We searched for the biaxial strain in the (0001) plane that brought the minimum direct gap of MgTiBi2O6 (R3) to 2.769 eV, to within 0.010 eV, using RPBE calculations in SIESTA 5.4.2. All crystal structures had been relaxed beforehand using LDA. Only a fixed set of settings was available for the simulations: -1.6, -0.8, 0, +0.8 and +1.6 %.

The search began at 0 %, which gave 2.706 eV. The first value was too low. Without knowing which way to move, we ran a second calculation at +1.6 %, which gave 2.599 eV. A linear estimate from the last two runs put the target near -0.94 %, so the run was made at -0.8 %, the closest setting available. It gave 2.763 eV. That was close enough to 2.769 eV, and the search ended after three runs.

All of these runs are collected in the following table, in the order they were carried out.

```
strain (%)  minimum direct gap (eV)
0                             2.706
1.6                           2.599
-0.8                          2.763
```